The aim is to find the strain along [11-20] under uniaxial stress that brings the volume per atom of GaAlP2 (P3m1) to 20.69 Å³, within 0.02 Å³. This is done by a sequence of calculations with PBE in VASP. The settings open to calculation are restricted to -1.5, -0.75, 0, +0.75 and +1.5 %.

The first run, at 0 %, gives 20.86 Å³.
Because the current result is too high and stretching a crystal usually gives it more volume, the search proceeds to -0.75 %. The value found there is 20.77 Å³.
If the last two runs are joined by a straight line, the target is reached at about -1.42 %. The nearest setting that can be used is -1.5 %, where the value is 20.68 Å³.
With this result the target of 20.69 Å³ is reached within the tolerance, and the search is ended.